Among 10 crystals with the Heusler structure that contain lead, one with a density of 7.10 g/cm³ within 0.20 g/cm³ is the goal. We compute the density candidate by candidate with r2SCAN in VASP. Each candidate's mean atomic mass is known in advance, as the following table shows.

```
candidate  mean atomic mass (u)
MnCo2Pb                   95.00
CdCu2Pb                  111.68
Li2InPb                   83.97
Li2MgPb                   61.35
NaLi2Pb                   61.02
Li2CdPb                   83.37
LiAg2Pb                  107.47
CdAg2Pb                  133.84
ZnNi2Pb                   97.49
FeCo2Pb                   95.23
```

Earlier results for crystals with the Heusler structure that contain lead show that those with a higher mean atomic mass mostly have a higher density, and this guides the choice of the next candidate.

We begin with MnCo2Pb and obtain 11.22 g/cm³. To bring the result down, the next candidate is NaLi2Pb, whose mean atomic mass of 61.02 u is lower. It gives 4.78 g/cm³. That is too low, so the next candidate has a higher mean atomic mass: Li2CdPb, at 83.37 u. It gives 7.00 g/cm³. This matches the target of 7.10 g/cm³, and the search stops after three runs.